Which biaxial strain in the (100) plane brings the strain normal to the plane of HfPdSe4 (P2/m) to 1.9 %, give or take 0.4 %? The calculations below, done with rev-vdW-DF2 in CP2K, settle it. Settings other than -3, -1.5, +1.5 and +3 % could not be run, so only those values are covered.

The first run, at +1.5 %, gives -1.8 %.

Given that a crystal that is stretched in a plane usually gets thinner across it and that the result is too low, -3 % is next. That run returned 3.7 %.

Based on a straight line through the previous two runs, about -1.5 % should do it. Running at -1.5 %, the nearest option, gives 2.0 %.

Close enough: the result is within tolerance, and three runs were needed in total.